Here is the question. Which of these 10 crystals that contain indium has a formation energy of -1.0496 eV/atom, within 0.0400 eV/atom? We calculate the formation energy one candidate at a time, with PBEsol in VASP.

From earlier calculations, we already know the volume per atom of each candidate. Here they are.

```
candidate    structure  volume per atom (Å³)
AlInSbAs         P-4m2                28.548
ZnIn3Se3S        Pm-3m                22.262
Y3In2Ag          P-3m1                24.904
Al4GaInP6         P3m1                21.175
YSc3AlInN6          Cm                11.559
Ga3In3As5P          Cm                24.983
In8As7P          I-42m                27.882
InTlBrCl          P4mm                27.940
Sc2Al3In2N7        R3m                10.358
Ga2InBiAs2        P3m1                27.424
```

Among crystals that contain indium, earlier results link the two properties. A larger volume per atom mostly comes with a higher formation energy. That guides the next choice.

We calculate ZnIn3Se3S first and get -0.4239 eV/atom. Too high. We move to Sc2Al3In2N7, whose volume per atom is smaller at 10.358 Å³. That gives -1.0422 eV/atom. This meets -1.0496 eV/atom within the tolerance. So the search has found its crystal.